Calculations with non-SCC DFTB in DFTB+ are used to determine the biaxial strain in the (10-10) plane at which the volume per atom of SiO2 (P6_222) comes to 12.973 Å³, within a tolerance of 0.020 Å³. In answering it, we can draw only on calculations at -2, -1, 0, +1 and +2 %, the settings at which runs are possible.

At −1 %, the initial run gives a value of 12.900 Å³. The result up to this point is too low. It is known that stretching a crystal usually gives it more volume, so the setting has to be shifted accordingly, and with 0 % the calculation gives 13.018 Å³. No available setting reaches the target. The two neighbouring settings −1 % and 0 % bracket 12.973 Å³, yet both results miss it by more than the tolerance. Of these, 0 % comes closest with 13.018 Å³, and a linear interpolation places the target at about −0.4 %.